The question is which of 9 crystals that contain aluminium has an effective hole mass of 0.37 mₑ, within 0.05 mₑ. The effective hole mass is calculated for one candidate at a time with WC in FLEUR. Structural relaxation had been performed separately, with PBEsol, before the values reported here were computed. Values of the band gap from earlier calculations are available for all candidates and are collected below.

```json
[
  {"candidate": "AlAs", "structure": "zinc blende", "band gap (eV)": 1.3},
  {"candidate": "GaAlN2", "structure": "C2/m", "band gap (eV)": 1.9},
  {"candidate": "Al3As2P", "structure": "P3m1", "band gap (eV)": 1.2},
  {"candidate": "Sc2AlN3", "structure": "P-3m1", "band gap (eV)": 0.3},
  {"candidate": "Al2GaInO6", "structure": "P-3m1", "band gap (eV)": 2.6},
  {"candidate": "AlSb", "structure": "zinc blende", "band gap (eV)": 1.1},
  {"candidate": "AlAuO3", "structure": "C2/c", "band gap (eV)": 1.3},
  {"candidate": "AlBN2", "structure": "P3m1", "band gap (eV)": 4.1},
  {"candidate": "AlP", "structure": "zinc blende", "band gap (eV)": 1.5}
]
```

Among crystals that contain aluminium, earlier results indicate that a larger band gap mostly goes with a larger effective hole mass. The search uses this as a guide.

The first crystal taken up is AlSb, and its effective hole mass is found to be 0.17 mₑ. Since the value falls short of the target, the next candidate should have a larger band gap. The calculation for AlAs, whose band gap is 1.3 eV, gives 0.23 mₑ. This is below the target, so a crystal with a larger band gap is taken next. The choice is AlP, whose band gap is 1.5 eV, and it gives 0.35 mₑ. This lies within the tolerance, and the crystal is accordingly the one being looked for.